The task is to find, among 12 crystals that contain boron, one whose phonon-limited resistivity at 300 K is 9.0 μΩ cm to within 0.8 μΩ cm. Each candidate is calculated in turn with r2SCAN in the unnamed code.

Earlier calculations give the Fermi velocity of each candidate, listed in the table below.

```
candidate        mean Fermi velocity (×10⁵ m/s)
WMoB (P3m1)                                6.11
TiB (Cmcm)                                 4.19
ZrVB2 (P4/mmm)                             6.61
NbVBC (P3m1)                               5.53
TiNbB (P3m1)                               2.83
TiVB2 (P4/mmm)                             6.38
LuB2 (P6/mmm)                              7.27
ScB2 (P6/mmm)                              6.30
Mo2BAs (P-6m2)                             4.38
MgB2 (P6/mmm)                              8.78
HfB (rock salt)                            7.33
YB2 (P6/mmm)                               6.47
```

Among crystals that contain boron, a higher Fermi velocity mostly goes with a lower phonon-limited resistivity at 300 K, according to earlier results. This helps us choose the next candidate.

Starting with ZrVB2, we find a phonon-limited resistivity at 300 K of 11.0 μΩ cm. We are above the target, so we move to LuB2, with a higher Fermi velocity of 7.27 ×10⁵ m/s. Its result is 10.2 μΩ cm. The linear estimate from the last two results is a Fermi velocity of about 8.26 ×10⁵ m/s. We take MgB2, whose Fermi velocity of 8.78 ×10⁵ m/s is nearest, and obtain 6.6 μΩ cm. A straight line through the last two results puts the target at a Fermi velocity of about 7.77 ×10⁵ m/s. Of the remaining crystals, HfB comes nearest (7.33 ×10⁵ m/s), and it gives 9.2 μΩ cm. The answer is HfB, at 9.2 μΩ cm, found after four runs.